To find a crystal among 10 films that contain aluminium whose ionisation energy equals 6.1 eV within 0.1 eV, we calculated the ionisation energy candidate by candidate using LDA in CP2K 2026.2. The crystal structures used in these calculations had been relaxed beforehand with PBEsol.

Earlier calculations provide the band gap for each candidate, and these values are collected in the following table.

| candidate | crystal structure | film | band gap (eV) |
|---|---|---|---|
| TiAlBi2O6(11-20) | R-3 | 11.1 Å | 0.989 |
| Sc3AlN4(010) | C2/m | 4.6 Å | 0.296 |
| Al3InN4(010) | Cm | 4.8 Å | 1.117 |
| AlAgO2(11-20) | R-3m | 7.2 Å | 1.412 |
| Sc2AlN3(100) | Cmc2_1 | 16.0 Å | 0.871 |
| Al2Ga2InAs5(11-20) | R3m | 8.1 Å | 1.022 |
| ScAl2InO6(010) | P2_1/c | 7.7 Å | 2.272 |
| Al3In2As5(11-20) | R3m | 4.1 Å | 1.730 |
| AlBSbN(11-20) | R3m | 6.8 Å | 0.333 |
| Ga3AlAs4(11-20) | R3m | 8.0 Å | 0.964 |

The choice of candidates was guided by earlier results for films that contain aluminium, in which a larger band gap mostly goes together with a higher ionisation energy. The search started with AlAgO2(11-20), whose ionisation energy comes out as 5.5 eV. This is below the target, so we turned to a crystal with a larger band gap, namely Al3In2As5(11-20) (1.730 eV), which gives 5.5 eV. The value falls short of the target, and we therefore selected ScAl2InO6(010), whose band gap of 2.272 eV is larger. Its calculation gives 6.6 eV. With the aim of reaching 6.1 eV, the search was guided by a rule that, together with the values computed so far, narrows the band gap of the wanted crystal to between 1.730 eV and 2.272 eV. Since no candidate left untried has a band gap in this window, the search stops at this point. In three runs, the nearest value was 6.6 eV, found for ScAl2InO6(010).